We want to find the share of Al replaced by Sn at which the mean nearest-neighbour distance of Al2Cu (I4/mcm) comes to 2.59 Å, to within 0.02 Å, using PBEsol calculations in VASP. The setup allows runs at 0, 25, 50, 75 and 100 % only, and nothing in between.

A first run at 100 % yields 2.82 Å. The first run already used the setting at the end of the range, and its value came out too high. Only settings on one side remain, so the next run used 75 %, which gave 2.74 Å. Taking a straight line through the last two runs, we expect the target near 28 %. The run at 25 %, the nearest setting available, gives 2.58 Å. That meets the target of 2.59 Å within the tolerance, which ends the search after three runs.